**Finding the pressure at which ZnSiN2 (P3m1) reaches the wanted lattice parameter a**

The question here is at which pressure the lattice parameter a of ZnSiN2 (P3m1) reaches 2.995 Å, within 0.001 Å. I answered it with LDA calculations in CP2K 2026.2. I should say that runs are possible at 0, 1.5, 3 and 4.5 GPa and at nothing in between.

Starting at 0 GPa, the result was 3.019 Å.

Up to now the value is too high. It is known that pressure usually shortens the lattice parameters. Following that, the search moves on to 3 GPa, where the result is 3.003 Å.

Going by a straight line through the last two points, the target should be reached near 4.5 GPa. The nearest available setting, 4.5 GPa, gave 2.995 Å.

That meets the target within the tolerance, so there was no need to go further. In all, the search used three runs.